# Crystals that contain phosphorus with a chosen entropy at 298 K

Question: which of 10 crystals that contain phosphorus has an entropy at 298 K of 23.4 J/(K·mol of atoms), within 0.7 J/(K·mol of atoms)? The entropy at 298 K is calculated with PET-OMAD-S in UPET 0.3.1, one candidate at a time.

The mean atomic mass of each candidate is already known:

```
candidate             mean atomic mass (u)
BiPO4 (I4_1/a)                          51
Y2AsP (P4/mmm)                          71
CdSiAsP (I2_12_12_1)                    62
CaPd2P2 (Fmmm)                          63
BP (wurtzite)                           21
Al4AsP3 (P3m1)                          34
In4SbAs2P (P-42m)                       95
Mg2PI (R-3m)                            52
Li3P (P6_3/mmc)                         13
CuPN2 (I-42d)                           31
```

Among crystals that contain phosphorus, earlier results link the two properties. When the mean atomic mass is higher, the entropy at 298 K is mostly higher. The choice follows this.

The first candidate is CaPd2P2. Its entropy at 298 K comes out at 31.2 J/(K·mol of atoms).

Too high. Next comes a crystal with a lower mean atomic mass, Al4AsP3 (34 u). Result: 23.6 J/(K·mol of atoms).

That is close enough to 23.4 J/(K·mol of atoms). This crystal is the answer.